**The minimum direct gap of crystals that contain zinc: looking for a match**

We search 11 crystals that contain zinc for a minimum direct gap of 1.40 eV, allowing 0.10 eV either way. One candidate at a time, the minimum direct gap is calculated with PBE in Quantum ESPRESSO. Here is the mean atomic mass of each candidate, known before the search begins.

```
candidate        structure  mean atomic mass (u)
Ca3Zn6BiAs3P2         P31m                 67.21
Zn5Te2SeS2            Imm2                 72.52
ZnSe           zinc blende                 72.18
ZnSO4                  I-4                 26.91
Zn3Cd4Te6Se            R3m                106.45
Mg3Zn3Se5S              Cm                 58.00
Zn4PTe2Br             Pmm2                 78.45
TiZnO3              Pna2_1                 32.25
Zn3Be2Te3Se2           R3m                 75.49
Zn3BeO4                 Cm                 33.64
ZnGa2Te4               I-4                102.18
```

For crystals that contain zinc, earlier results point to an opposite trend: a higher mean atomic mass mostly means a smaller minimum direct gap. That trend guides our choice.

1. Starting with ZnSO4, we find a minimum direct gap of 5.00 eV.
2. The value lies above the target, so we turn to ZnGa2Te4, whose mean atomic mass of 102.18 u is higher. It comes out at 1.04 eV.
3. Too low. The next candidate should have a lower mean atomic mass, so we pick Zn4PTe2Br, with 78.45 u, and get 0.88 eV.
4. Zn4PTe2Br did not behave as the rule of thumb suggested: its result moved away from the target. So the mean atomic mass is not the whole story, and we keep searching. We are too low, which points to a crystal with a lower mean atomic mass. With 67.21 u, Ca3Zn6BiAs3P2 fits, and it gives 0.32 eV.
5. Here the rule of thumb did not hold, since Ca3Zn6BiAs3P2 moved the result away from the target. The mean atomic mass is only part of the picture, and the search continues. We are too low, which points to a crystal with a lower mean atomic mass. With 33.64 u, Zn3BeO4 fits, and it gives 1.40 eV.

That makes this crystal the one we wanted, and the search is done.